Calculations with r2SCAN in VASP 6.6.1 are used to track down the biaxial strain in the (11-20) plane at which the mean nearest-neighbour distance of WMo2N3 (P-6m2) comes to 2.1466 Å, allowing a margin of 0.0020 Å. Runs are available at -2, -1, 0, +1 and +2 % and at no other settings.

A first calculation at +1 % yields 2.1773 Å. It is known that stretching a crystal usually moves its atoms apart. Since the value found so far is too high, the search shifts accordingly to 0 %, where the result is 2.1687 Å. A linear estimate from the last two runs points to roughly -2.6 %, so the next run uses the nearest available setting, -2 %, and yields 2.1462 Å. The result of 2.1462 Å at -2 % lies within the tolerance, so the search stops here.